## Finding the pressure that sets the maximum atomic spin moment of AlInFe2Cu2 (P-6m2)

Which pressure gives AlInFe2Cu2 (P-6m2) a maximum atomic spin moment of 2.13 μB, within 0.02 μB? Runs with WC in GPAW are used to find it. Before these calculations, all structures had been relaxed with PBE. Runs are available only at 0, 2.5, 5 and 10 GPa.

At 0 GPa, the first run gives 2.28 μB. The starting setting was the most extreme one available. Its value exceeded the target. Settings on the far side do not exist, so the search moved the other way. With 5 GPa, the value is 2.17 μB.

The direction was right, and the step was too small. At 10 GPa, further on, the result is 2.07 μB. The result for 5 GPa lies on one side of 2.13 μB, and the result for 10 GPa lies on the other. No setting lies between 5 GPa and 10 GPa. Neither result is close enough. The nearer result belongs to 5 GPa and is 2.17 μB. A linear estimate for the target setting is about 7.0 GPa.

All runs are listed below in the order they were made.

| pressure (GPa) | max. spin moment of an atom (μB) |
|---|---|
| 0 | 2.28 |
| 5 | 2.17 |
| 10 | 2.07 |